A target electron affinity sought across films that contain sulfur

This entry documents a search among 9 films that contain sulfur for an electron affinity of 2.8 eV (tolerance 0.1 eV), evaluating candidates individually with PBE+D4 in CP2K. Before the present calculations, each structure was relaxed with PBE. The band gap of each candidate is known from earlier calculations and is listed below.

```
candidate         crystal structure    film  band gap (eV)
ZnCdHg2S4(010)                   Cm  10.3 Å           1.10
MgHg2SeS2(11-20)               P3m1   4.3 Å           2.14
Zn5Se3S2(100)                 I-4m2   4.0 Å           2.60
Hg2SeS(11-20)                  P3m1   8.7 Å           0.91
Al2CS(11-20)                   R-3m   9.6 Å           0.17
BaS2(010)                      C2/c   9.6 Å           1.69
CuInS2(110)                   I-42d   3.9 Å           1.35
CsRbGa2S4(100)                   C2  14.1 Å           2.60
Cd5Te2S3(100)                 I-4m2   8.8 Å           1.15
```

Among films that contain sulfur, a larger band gap has mostly gone with a smaller electron affinity in earlier results, and the search uses this as a guide.

The search starts with Al2CS(11-20), which gives 4.6 eV. As the result exceeds the target, the next candidate should have a larger band gap. BaS2(010), with 1.69 eV, yields 2.7 eV. This value lies within the tolerance, which identifies the crystal sought. The search stops after two runs.